Finding the biaxial strain in the (001) plane that gives K2SiPbTe4 (C2/m) the wanted mean nearest-neighbour distance

Goal: find the biaxial strain in the (001) plane at which K2SiPbTe4 (C2/m) has a mean nearest-neighbour distance of 3.0567 Å, give or take 0.0020 Å. Method: PBE in the unnamed code. Calculations were possible at -1.5, -0.75, 0, +0.75 and +1.5 %, and at no other settings.

First run at 0 %: 3.0432 Å. Stretching a crystal usually moves its atoms apart. Given that the value is too low, +1.5 % is the sensible next setting, and it gives 3.0569 Å.

That is within the tolerance, so the search stops here. Interpolated, the setting for exactly 3.0567 Å is about +1.478 %.